The task is to find, among 10 crystals that contain aluminium, a crystal with a volume per atom of 9.4 Å³ within 0.1 Å³. We use rigid-ion Morse in LAMMPS 22 Jul 2025 and treat the candidates one by one.

We know the mean atomic mass of all candidates in advance, as the table below shows.

| candidate | mean atomic mass (u) |
|---|---|
| CaZrAl2O6 (R32) | 28.13 |
| GdAlO3 (R-3c) | 46.45 |
| Al4GeO8 (C2/m) | 23.73 |
| ScAlO3 (C2/c) | 23.99 |
| Al2SiSnO7 (Cm) | 28.43 |
| BaTiAl2O6 (P2_1/m) | 33.52 |
| BaAl2SnO6 (I-42m) | 40.60 |
| MgAl2O4 (spinel) | 20.32 |
| MgTiAl2O6 (P4/mmm) | 22.21 |
| SrAl2SnO6 (Imm2) | 35.63 |

For crystals that contain aluminium, previous results indicate that mean atomic mass and volume per atom mostly rise together, so that a higher mean atomic mass points to a larger volume per atom. This serves as a guide in the search.

1. For CaZrAl2O6, our first candidate, the calculation yields 9.9 Å³.
2. We are above the target and move to ScAlO3, whose mean atomic mass of 23.99 u is lower. This gives 9.8 Å³.
3. Since the result exceeds the target, the next candidate has a lower mean atomic mass. We take MgAl2O4 (20.32 u) and find 9.4 Å³.

This is the crystal the search looks for, and the search ends after three runs.